Which of 12 crystals that contain boron has a band gap of 3.6 eV, within 0.1 eV? We calculate the band gap with RPBE in GPAW 26.7.0, one candidate at a time.

Each candidate comes with a known mean atomic mass, listed here.

| candidate | mean atomic mass (u) |
|---|---|
| ZrAlAg2BO6 (R3m) | 40.07 |
| AlB3N4 (P-43m) | 14.43 |
| BSb (CsCl type) | 66.28 |
| ScBO3 (R-3c) | 20.75 |
| AlGa2BP4 (Pm) | 37.64 |
| Ge2B13 (R-3m) | 19.05 |
| InB2N3 (Cm) | 29.74 |
| AlBP2 (P3m1) | 24.93 |
| Y2Re4Si2BC (C2/m) | 100.16 |
| B2SbAs (P-4m2) | 54.58 |
| BP (wurtzite) | 20.89 |
| InBAs2 (P3m1) | 68.87 |

The choice of the next candidate follows a trend seen in earlier results for crystals that contain boron: a higher mean atomic mass mostly comes with a smaller band gap.

The first candidate is B2SbAs, and its band gap comes out as 0.9 eV. This result is too low, so we turn to a crystal with a lower mean atomic mass: AlB3N4, whose mean atomic mass is 14.43 u. It gives 3.6 eV. This crystal matches the target 3.6 eV and ends the search after two runs.